Search for the biaxial strain in the (001) plane at which CdPbTe2 (C2/m) reaches a target density

This section describes a search for the biaxial strain in the (001) plane that brings the density of CdPbTe2 (C2/m) to 7.656 g/cm³, with a tolerance of 0.006 g/cm³. All runs use PBE in GPAW 26.7.0. Calculations can be performed only at -1.5, -1, -0.5 and 0 %.

The search is started at −0.5 %, where 7.574 g/cm³ is found. The next setting is −1.5 %, since the value so far is too low and stretching a crystal usually lowers its density. The run with −1.5 % returns 7.659 g/cm³. The search therefore ends, the target of 7.656 g/cm³ having been reached within the tolerance after two runs. The setting at which exactly 7.656 g/cm³ would be reached is estimated at about −1.465 % by interpolating between the runs.